Among 10 crystals of two elements, we look for one whose heat capacity at 300 K is 21.90 J/(K·mol of atoms), to within 0.10 J/(K·mol of atoms). Each candidate is calculated separately with PBEsol, using Quantum ESPRESSO. The following table gives the mean nearest-neighbour distance for each candidate, as obtained in earlier calculations.

| candidate | structure | mean nearest-neighbour distance (Å) |
|---|---|---|
| ScIn3 | Cu3Au type | 3.149 |
| GaCo | CsCl type | 2.457 |
| LiPt | WC type | 2.622 |
| NbC | WC type | 2.259 |
| YAg2 | I4/mmm | 2.979 |
| La2O3 | R-3c | 2.388 |
| BaBr2 | fluorite | 3.296 |
| HfAl3 | Cu3Au type | 2.867 |
| YSb | rock salt | 3.057 |
| NbW2 | I4/mmm | 2.743 |

Among crystals of two elements, a larger mean nearest-neighbour distance has mostly gone together with a higher heat capacity at 300 K in earlier results. This helps us decide which candidate to try next.

1. We start the search with YSb and obtain 24.59 J/(K·mol of atoms).
2. This is too high, so we turn to a crystal with a smaller mean nearest-neighbour distance: LiPt, whose mean nearest-neighbour distance is 2.622 Å. It gives 22.35 J/(K·mol of atoms).
3. A linear estimate gives a mean nearest-neighbour distance of about 2.535 Å. Among the remaining candidates, GaCo comes closest at 2.457 Å. It gives 23.99 J/(K·mol of atoms).
4. For GaCo, the value went the wrong way, contrary to the rule of thumb. The mean nearest-neighbour distance evidently does not decide everything, and the search goes on. We are above the target, and a crystal with a smaller mean nearest-neighbour distance comes next: NbC, at 2.259 Å. Its result is 20.24 J/(K·mol of atoms).
5. From a linear estimate based on the last two runs, the target should lie at a mean nearest-neighbour distance near 2.347 Å. The closest candidate left is La2O3, with 2.388 Å. Its result is 21.94 J/(K·mol of atoms).

This crystal is the one we were looking for, so the search ends here.